Which of 10 crystals that contain indium has a formation energy of -0.6312 eV/atom, within 0.0300 eV/atom? We answer this one candidate at a time. Each calculation uses PET-MAD-S 1.6+D3(BJ) in UPET 0.3.1. The volumes per atom below are taken from earlier calculations, one per candidate.

```
candidate    structure  volume per atom (Å³)
Al3GaIn2N6        P31c                 12.08
GaInS2             R3m                 23.70
GaInTe2            R3m                 32.73
InTe             P-6m2                 35.23
Sc2AlIn3N6          Cm                 14.15
Sc4AlIn3N8          Cm                 11.25
GaInSe2            R3m                 26.74
Al2Ga2InN5          Cm                 11.61
Sc3AlIn2N6          Cm                 11.09
YAl2Ga4InN8         Pm                 12.28
```

We limit the rule to crystals that contain indium. For these, earlier results show that a larger volume per atom mostly means a higher formation energy. The next candidate is chosen accordingly. The first calculation is for Al3GaIn2N6. It yields -0.9385 eV/atom. The value falls short of the target. We pick a larger volume per atom. GaInS2 has 23.70 Å³ and yields -0.7660 eV/atom. Draw a straight line through the last two points. It meets the target near a volume per atom of 32.78 Å³. GaInTe2 is closest, at 32.73 Å³, and yields -0.4314 eV/atom. A linear estimate asks for a volume per atom of about 27.34 Å³. Of the remaining crystals, GaInSe2 is nearest, with 26.74 Å³. This gives -0.6514 eV/atom. That is the crystal we wanted. The search took four runs.